This section describes a search among 9 crystals with the fluorite structure for a maximum zone-centre phonon frequency without LO shift of 112.67 cm⁻¹, allowing 20.00 cm⁻¹. Candidates are calculated one at a time with LDA in CP2K.

The following table gives the mean nearest-neighbour distance for each candidate. All values come from earlier calculations.

| candidate | mean nearest-neighbour distance (Å) |
|---|---|
| NiSi2 | 2.3107 |
| LaN2 | 2.4888 |
| CoGe2 | 2.3985 |
| NiGe2 | 2.4275 |
| TiH2 | 1.8769 |
| GePb2 | 3.0222 |
| CuN2 | 2.0394 |
| CoSi2 | 2.2835 |
| ZrO2 | 2.1757 |

The search is guided by a trend seen in earlier results for crystals with the fluorite structure, namely that those with a larger mean nearest-neighbour distance mostly have a lower maximum zone-centre phonon frequency without LO shift.

The first candidate is CoSi2. Its maximum zone-centre phonon frequency without LO shift is 347.18 cm⁻¹.

To bring the value down, the next candidate is LaN2, with a larger mean nearest-neighbour distance, namely 2.4888 Å. Its result is 298.03 cm⁻¹.

Since the value is too high, we choose GePb2, which has a larger mean nearest-neighbour distance of 3.0222 Å. The calculation yields 112.23 cm⁻¹.

The result agrees with the target within the tolerance, so the search ends with this crystal.